The question is which of 8 crystals that contain silicon has an effective electron mass of 0.54 mₑ, within 0.01 mₑ. I calculated the effective electron mass for one candidate at a time, with PBEsol in GPAW 26.7.0.

I looked up the band gap for each candidate in earlier calculations. The table below lists them.

```
candidate          band gap (eV)
Si2GeSnO8 (Immm)           2.408
SiGeCO6 (P2)               4.161
Si9Ge (Cm)                 0.444
CsKSiF6 (F-43m)            7.129
Hf2SiSnO8 (I-4m2)          3.518
SiCO4 (C222_1)             6.398
ZnSiN2 (R-3m)              2.219
Cd2SiSnP4 (I-4)            1.152
```

The choice was guided by earlier results for crystals that contain silicon. In those, a larger band gap mostly came with a larger effective electron mass. The search began with Si9Ge. That gives 0.26 mₑ. The value is too low. Next came Hf2SiSnO8, with a larger band gap of 3.518 eV. That gives 0.53 mₑ. That matches the target of 0.54 mₑ. The search ends with this crystal, after two runs.